The question addressed here is which of 8 crystals that contain scandium has a shear modulus of 23.52 GPa, within 3.00 GPa. The shear modulus is calculated for one candidate at a time with PET-OMat-S in UPET. For each candidate the formation energy is known from prior calculations, as set out below.

| candidate | structure | formation energy (eV/atom) |
|---|---|---|
| La7Sc | P-6m2 | 0.0547 |
| Sc4GaN5 | I4/m | −1.5497 |
| ScAl3Ga4N8 | Pm | −0.9798 |
| Y6ScInN8 | C2/m | −1.5360 |
| SrScC4 | C2/m | −0.0756 |
| YScSn | I4/mmm | −0.6678 |
| ScAlIn2N4 | Cm | −0.7002 |
| Sc3InN | Pm-3m | −1.1517 |

Prior results for crystals that contain scandium suggest that the shear modulus is mostly lower where the formation energy is higher, and the search makes use of this relation.

For ScAl3Ga4N8, the first candidate, the shear modulus is found to be 94.04 GPa.

Since the value exceeds the target, the search turns to a crystal with a higher formation energy, namely La7Sc (0.0547 eV/atom). The result is 8.28 GPa.

The last two results, taken along a straight line, suggest a formation energy near −0.1291 eV/atom. Among those not yet calculated, SrScC4 comes closest at −0.0756 eV/atom. Its result is 33.98 GPa.

The search ended without a match. The results obtained and the rule that guided the search indicate that the sought crystal would have a formation energy between −0.0756 eV/atom and 0.0547 eV/atom, yet none of the remaining candidates falls within that range. The closest result was that of SrScC4, at 33.98 GPa.